### Which of the crystals of three elements has the density we need

To find a crystal with a density of 6.547 g/cm³ (within 0.300 g/cm³) among 15 crystals of three elements, I ran PET-OMAD-S calculations in UPET, one candidate after another.

The mean atomic mass of each candidate, which was already available, is shown in the table that follows.

| candidate | structure | mean atomic mass (u) |
|---|---|---|
| LaYAl4 | F-43m | 56.0 |
| BaGaAu4 | P6/mmm | 165.8 |
| CuAsSe2 | P-4m2 | 74.1 |
| TiIrSi2 | Pmc2_1 | 74.1 |
| Cd2TeS | P4/mmm | 96.1 |
| Ga2InP3 | I-4m2 | 57.9 |
| MgPdSb | half-Heusler | 84.2 |
| CdSnSe2 | R3m | 97.3 |
| LiCuO | I4/mmm | 28.8 |
| Sc2AlN3 | I4/mmm | 26.5 |
| ZnHg3S4 | Cm | 99.4 |
| TiRuTe | half-Heusler | 92.2 |
| Ca2SO | P4/mmm | 32.1 |
| InMo6As | Pm-3 | 95.7 |
| LuZrRu2 | Heusler | 117.1 |

Within crystals of three elements, earlier results point to a higher density for those with a higher mean atomic mass in most cases, so I used that as a guide.

The first candidate was BaGaAu4, with a density of 12.159 g/cm³.

With the result too high, I turned to TiRuTe, which has a lower mean atomic mass (92.2 u), and obtained 8.191 g/cm³.

Fitting a straight line to the last two results gives a mean atomic mass of 61.7 u or so for the target. Among the rest, Ga2InP3 is closest at 57.9 u, and its value came to 4.408 g/cm³.

With the result too low, I turned to MgPdSb, which has a higher mean atomic mass (84.2 u), and obtained 6.815 g/cm³.

So this is the crystal in question, and the search ended after four runs.